## Setting the density of ZnAlAsSe (R3m) through the share of As replaced by Sb

Using HSE06 in the unnamed code, I looked for the share of As replaced by Sb that brings the density of ZnAlAsSe (R3m) to 4.57 g/cm³, to within 0.01 g/cm³. Keep in mind that we can run it at 0, 33.3, 66.7 and 100 %, and at no other setting.

I started at 33.3 %, which gave 4.51 g/cm³. That is too low, and from one run alone it isn't clear which way to go, so the second run was at 0 %. It gave 4.44 g/cm³. A straight line through the last two runs reaches the target at about 62 %. The nearest setting available is 66.7 %, which gave 4.57 g/cm³. That meets the target within the tolerance, so there was no need to go further. In all, the search used three runs.

I have collected all of these runs in the table below, kept in the order in which they were made.

```
share replaced (%)  density (g/cm³)
33.3                           4.51
0                              4.44
66.7                           4.57
```